## Search among potassium-doped crystals that contain oxygen for a chosen change in volume per atom

MACE-MPA-0 calculations in MACE are used to find, among 13 potassium-doped crystals that contain oxygen, one with a change in volume per atom of -1.1 %. A result within 0.2 % counts as a match. Candidates are calculated one by one.

Earlier calculations give the distance to the site's neighbours of each candidate. They are listed below.

| candidate | crystal structure | defect | mean distance to neighbours (Å) |
|---|---|---|---|
| Ba2AlOsO6 | Fm-3m | K-doped, cell of 30 atoms | 2.819 |
| CsOs2O6 | Fd-3m | K-doped, cell of 36 atoms | 3.148 |
| SrSiO3 | cubic perovskite | K-doped, cell of 40 atoms | 2.640 |
| Ba2TaBiO6 | R-3 | K-doped, cell of 30 atoms | 3.035 |
| SrHfO3 | Imma | K-doped, cell of 30 atoms | 2.843 |
| Rb3CuO2 | P2_1/c | K-doped, cell of 24 atoms | 2.829 |
| Sr2ZrSnO6 | I4/m | K-doped, cell of 30 atoms | 2.864 |
| SrRuO3 | Imma | K-doped, cell of 30 atoms | 2.700 |
| SrTiO3 | I4/mcm | K-doped, cell of 40 atoms | 2.341 |
| BaTiO3 | Amm2 | K-doped, cell of 30 atoms | 2.899 |
| Ba2HfTiO6 | Fm-3m | K-doped, cell of 40 atoms | 2.935 |
| NaLiTa2O6 | R3 | K-doped, cell of 40 atoms | 2.633 |
| CsO2 | I4/mmm | K-doped, cell of 24 atoms | 2.998 |

The choice is guided by earlier results for potassium-doped crystals that contain oxygen. In these, a larger distance to the site's neighbours mostly comes with a smaller change in volume per atom.

First candidate: K-doped SrSiO3, with a change in volume per atom of 0.0 %.

The result is above the target. The next candidate should have a larger distance to the site's neighbours. K-doped Ba2AlOsO6, at 2.819 Å, gives -1.2 %.

This crystal is the match. The search took two runs.